We search 10 crystals that contain europium for a net spin moment per atom of 1.188 μB, within 0.050 μB, with one PBEsol calculation in the unnamed plane-wave code per candidate. The table lists the volume per atom of each candidate from previous calculations.

```
candidate            volume per atom (Å³)
EuGaO3 (C2/m)                      13.735
EuAl3Pt (I4mm)                     19.609
EuAlPtGe2 (Imm2)                   19.367
EuZrC4 (C2/m)                      12.774
EuC6 (P6_3/mmc)                    10.754
Eu6InAg (P-6m2)                    30.491
EuAlGa2Pt (Imm2)                   19.187
EuAlGe (P-6m2)                     22.205
EuIn2As2 (P6_3/mmc)                26.878
EuAl4 (I4/mmm)                     20.433
```

Previous results for crystals that contain europium link a larger volume per atom mostly to a larger net spin moment per atom, and the choice is based on this.

First, EuAl3Pt is calculated, giving 1.378 μB.

Being too high, the result calls for a smaller volume per atom. EuAlPtGe2, with 19.367 Å³, gives 1.353 μB.

A smaller volume per atom should lower the result, so EuAlGa2Pt (19.187 Å³) is calculated next, giving 1.367 μB.

The result for EuAlGa2Pt runs against the rule of thumb and lies further from the target, so more than the volume per atom matters. We continue. Since the result is too high, we turn to a smaller volume per atom and take EuGaO3 (13.735 Å³). It gives 1.200 μB.

This crystal matches the target of 1.188 μB within tolerance and is the one sought, found after four runs.